Selecting a crystal from crystals that contain oxygen by its density

Among 10 crystals that contain oxygen, we seek one whose density equals 6.96 g/cm³ within 0.10 g/cm³, evaluating the candidates one after another with SCAN+rVV10 in VASP. The table below gives the known mean atomic mass of each candidate.

| candidate | mean atomic mass (u) |
|---|---|
| LuBO3 (R-3c) | 46.8 |
| CdO (wurtzite) | 64.2 |
| LaVO4 (I4_1/amd) | 42.3 |
| LaInO3 (R-3c) | 60.3 |
| LaAlO3 (R-3c) | 42.8 |
| SiO2 (I-42d) | 20.0 |
| SrHfO3 (I4/mcm) | 62.8 |
| CuO (P4_2/mmc) | 39.8 |
| Ti2FeNiO6 (R3) | 30.6 |
| LaGaO3 (R-3c) | 51.3 |

Earlier results for crystals that contain oxygen show that those with a higher mean atomic mass mostly have a higher density, and this guided the choice of candidates.

The first candidate is LaGaO3, whose density comes out as 7.26 g/cm³. The result is above the target, so LuBO3, with a lower mean atomic mass of 46.8 u, is calculated next and gives 6.98 g/cm³. Since this result lies within the tolerance, the crystal is the one sought, and no further candidates were needed.